Finding the biaxial strain in the (10-10) plane at which AlBN2 (P3m1) has the wanted strain normal to the plane

Using PBE in VASP, we search for the biaxial strain in the (10-10) plane that brings the strain normal to the plane of AlBN2 (P3m1) to 0.93 %, accepting any result within 0.20 %. We can run the calculation at -2.4, -1.2, +1.2 and +2.4 %, but not at settings between these values.

A first run at −2.4 % yields 2.63 %. Our current value was too high. Physics helps here: a crystal that is stretched in a plane usually gets thinner across it. That fixes the side of the next setting, +1.2 %, and the run there gave −0.75 %. Drawing a straight line through the last two results puts the target at roughly −0.6 %. The next run was therefore at −1.2 %, the nearest available setting, and gives 0.94 %. This lies close enough to the target value of 0.93 %, so no further runs are needed.